The number of layers at which the ionisation energy of SnS2 (CdI2 type) reaches 7.308 eV, within 0.007 eV, is sought by calculations with HSE06@PBE in GPAW 26.7.0. Structural relaxation had been carried out separately, with PBE+D3(BJ), prior to these calculations. Only the settings 1, 2, 3 and 4 layers are available for runs.

The search is started at 3 layers, where 7.224 eV is obtained. A second run at 1 layer is needed, because the first value is too low and one run gives no direction. It yields 7.307 eV. The result is close enough to 7.308 eV, so the search is ended. In total, two runs were made.